We search for the biaxial strain in the (001) plane that brings the volume per atom of Sc2Ni3Ru3C2 (P-4m2) to 12.76 Å³ ± 0.03 Å³, using PBE in the unnamed plane-wave code. Runs are restricted to -2, -1, 0, +1 and +2 %, with no intermediate settings possible.

At -2 %, the first calculation yields 12.32 Å³. Because stretching a crystal usually gives it more volume, a value that is too low points to 0 % as the next setting. That run gives 12.60 Å³.

A straight line through the last two runs reaches the target at about +1.1 %. The nearest available setting is +1 %, which gives 12.75 Å³. With the result this close to 12.76 Å³, within the tolerance, no further runs are needed. The search took three runs.